This part looks for a crystal among 10 crystals of space group Cmc2_1 whose band gap is 0.83 eV, with a tolerance of 0.10 eV. Candidates are calculated one after the other with PBEsol, using the unnamed plane-wave code. The mean nearest-neighbour distance of each candidate is already known from earlier calculations and is listed in the table below.

```
candidate	mean nearest-neighbour distance (Å)
AlB2N3	1.61
Sr2MgSb2	3.03
Ga3SbN2	2.09
La2Ti2O7	1.97
NbAlO4	1.83
Al3As2P	2.40
Hf3CoNiSi3	2.42
TaVO4	1.93
In3As2P	2.58
Ga3As2P	2.39
```

Among crystals of space group Cmc2_1, the band gap has mostly been found to decrease as the mean nearest-neighbour distance becomes larger in earlier results, so this helped decide which candidate to try next.

1. For the first candidate, AlB2N3, the calculated band gap is 4.02 eV.
2. Since the result is above the target, a crystal with a larger mean nearest-neighbour distance is chosen next. This is In3As2P, whose mean nearest-neighbour distance is 2.58 Å, and it gives 0.00 eV.
3. A straight line through the two latest results points to a mean nearest-neighbour distance near 2.38 Å. The remaining candidate closest to this is Ga3As2P (2.39 Å). The calculation yields 0.85 eV.

This is within the tolerance of the target, so this crystal is the one that was looked for.